Using GPAW 26.7.0 with PBEsol+D3(BJ), we search for the pressure at which the volume per atom of AlGaSbAs (P3m1) comes to 24.609 Å³ within 0.030 Å³. Runs can be carried out at 0, 0.5, 1 and 1.5 GPa but not in between or beyond these settings.

Our first run is at 0 GPa and gives 24.972 Å³. So far the value is too high. Since pressure lowers the volume per atom, the next run moves to the side that this points to, with 1 GPa, and gives 24.610 Å³. That is within the tolerance, so the search stops here.